To identify which of 9 crystals of two elements reaches a density of 5.4 g/cm³ within 0.2 g/cm³, the density is calculated candidate by candidate with PBEsol as implemented in VASP. Known values of the mean atomic mass for the candidates are collected in the following table.

```
candidate,mean atomic mass (u)
Ce3Tl (Cu3Au type),156
Mn3Ga (Cu3Au type),59
Pd3Si2 (P-6m2),75
HgS (P4_2/mnm),116
Cu7Au (P-6m2),80
LiZn2 (P6/mmm),46
Ag3Au (Pmm2),130
InN (P6_3/mmc),64
MgCd (WC type),68
```

In earlier results for crystals of two elements, crystals with a higher mean atomic mass were mostly found to have a higher density, and this was taken into account in choosing the next candidate.

For Cu7Au, the first crystal calculated, the density comes out as 10.9 g/cm³.

This result is too high, so a crystal with a lower mean atomic mass is taken next: LiZn2, with a mean atomic mass of 46 u. It gives 5.3 g/cm³.

This crystal meets the target within the tolerance and is thus the one being looked for.